It is to be determined at which biaxial strain in the (001) plane the mean nearest-neighbour distance of Ge4TeSeS2 (Pm) is 2.4994 Å, with a tolerance of 0.0005 Å. rev-vdW-DF2 calculations in Quantum ESPRESSO are used for this. The runs are limited to -1, 0, +1 and +2 %, and no other settings can be calculated.

A first run was made at 0 %, giving 2.4954 Å.

The result so far is too low. Given that stretching a crystal usually moves its atoms apart, the appropriate next setting is +2 %, and the value obtained with it is 2.5013 Å.

A straight line through the last two runs reaches the target at about +1.4 %. The nearest available setting, +1 %, was run next and gave 2.4991 Å.

The value is accepted, since it falls within the tolerance of the target. The search ends after three runs.